Using PBE in CP2K, we calculate the band gap of 9 crystals of space group Cmm2 that contain oxygen one at a time until one reaches 2.253 eV, within 0.080 eV.

As a starting point, the following table gives the mean nearest-neighbour distance of each candidate, taken from earlier calculations.

| candidate | mean nearest-neighbour distance (Å) |
|---|---|
| HfSiSn2O8 | 1.9282 |
| NbVMo2O8 | 1.9621 |
| SiGePb2O8 | 1.9219 |
| ZrSi2GeO8 | 1.8363 |
| TiSiSn2O8 | 1.9043 |
| TaNbMo2O8 | 2.0006 |
| TaNbW2O8 | 1.9978 |
| HfSiGeSnO8 | 1.8860 |
| HfSi2GeO8 | 1.8328 |

Among crystals of space group Cmm2 that contain oxygen, a larger mean nearest-neighbour distance has mostly gone together with a smaller band gap in earlier results, and the search makes use of this.

A first calculation on HfSiGeSnO8 yields 1.690 eV.

As the value is too low, the next candidate should have a smaller mean nearest-neighbour distance. For ZrSi2GeO8, with 1.8363 Å, the calculation gives 2.022 eV.

Being below the target, this result leads us to HfSi2GeO8, which has a smaller mean nearest-neighbour distance of 1.8328 Å. The calculation returns 2.259 eV.

This crystal is therefore the one being looked for, and the search stops.